The aim is to find the share of F replaced by H at which the formation energy of MgZnF4 (P-42_1m) reaches −1.0679 eV/atom, within 0.1000 eV/atom. Calculations with PBE in GPAW are used to answer this. Runs can be performed at 0, 12.5, 62.5, 75 and 100 %, and at no settings in between.

At 12.5 %, the first calculation gives a value of −2.5558 eV/atom.

The value is below the target. Since one run alone does not indicate the direction, a second calculation follows at 62.5 %, yielding −1.0745 eV/atom.

Since this falls within the tolerance, the search is finished.